## The density of crystals of the Cu3Au type: a search for a set value

Which of 11 crystals of the Cu3Au type has a density of 8.065 g/cm³, within 0.500 g/cm³? We calculate the density for one candidate at a time, with r2SCAN in VASP. The mean atomic mass is already known for every candidate. The table lists it.

| candidate | mean atomic mass (u) |
|---|---|
| HfIr3 | 188.8 |
| MgGa3 | 58.4 |
| Ni3Ru | 69.3 |
| Cu3Au | 96.9 |
| NiW3 | 152.6 |
| AlFe3 | 48.6 |
| Ru3Sb | 106.2 |
| Nb3Sn | 99.4 |
| NiHg3 | 165.1 |
| Al3Cu | 36.1 |
| NbZn3 | 72.3 |

Earlier results hold a useful hint for crystals of the Cu3Au type. Those with a higher mean atomic mass tend to have a higher density. So the mean atomic mass guides the search. The search begins with Al3Cu, which gives 4.090 g/cm³. This is too low. So we pick a crystal with a higher mean atomic mass: NbZn3, with 72.3 u. It gives 8.026 g/cm³. With this crystal the search is complete.